# Matching the volume per atom of GdCu5 (P6/mmm) to a target by changing the strain along [11-20] under uniaxial stress

At which strain along [11-20] under uniaxial stress does the volume per atom of GdCu5 (P6/mmm) reach 14.493 Å³, within 0.007 Å³? We answer this with PBEsol calculations in VASP 6.6.1. The available settings are -1, 0, +1 and +2 %. No other settings can be run.

At 0 %, the first run gives 14.446 Å³. So far the value is too low. We know that stretching a crystal usually gives it more volume. The search therefore moves to +2 % and obtains 14.552 Å³. From a straight line through the last two points, the target lies at about +0.9 %. The run at +1 % gives 14.495 Å³. This is within the tolerance, so the search ends.